This search runs through 13 films that contain silicon to find an ionisation energy of 8.1 eV, allowing 0.1 eV. Calculations with PBEsol in GPAW 26.7.0 are done for one crystal at a time. Prior to the calculations, each structure was relaxed using r2SCAN. Values of the band gap from earlier calculations are given below for all candidates.

```
candidate     crystal structure              film  band gap (eV)
SiC(10-10)             wurtzite  16.0 Å, H-capped          2.475
BeSiAs2(110)              I-42d            11.3 Å          0.489
LiSi2N3(110)             Cmc2_1             4.6 Å          3.316
Rb2SiF6(110)              Fm-3m            12.2 Å          6.660
Si5Sn(010)                 Imm2   5.9 Å, H-capped          1.134
Si2Sn(100)                I-4m2   8.2 Å, H-capped          0.817
TiSiO4(010)                Cmmm             6.3 Å          1.298
SiO2(0001)               P3_221             9.1 Å          3.952
SnSiO4(100)             P-42_1m             9.1 Å          1.874
MgSiO3(001)                C2/c             7.4 Å          3.045
AlSiP3(001)                Pnma             6.1 Å          1.192
Si2N2O(010)              Cmc2_1            11.1 Å          3.260
SiGe(010)                  Ama2  11.1 Å, H-capped          1.007
```

For films that contain silicon, earlier results indicate that the ionisation energy is mostly higher where the band gap is larger. This serves as a guide.

Starting with BeSiAs2(110), the result is 5.1 eV. The result falls short of the target. The next candidate should have a larger band gap, and SiO2(0001), at 3.952 eV, is chosen. It yields 8.1 eV. The target was 8.1 eV. This crystal meets it within the tolerance, so the search stops here.